We search for the pressure at which the change in volume per atom of NiPdPt2Ge4 (Pm) equals −2.150 % within 0.100 %, using PBE in GPAW 26.7.0. Runs can only be done at 1.5, 3, 4.5 and 6 GPa. Nothing in between is available.

The search begins at 4.5 GPa, with a result of −3.027 %. This is too low, and a single run does not show which way to go. A second run at 3 GPa gives −2.080 %. This meets the target: at 3 GPa, the value is −2.080 %.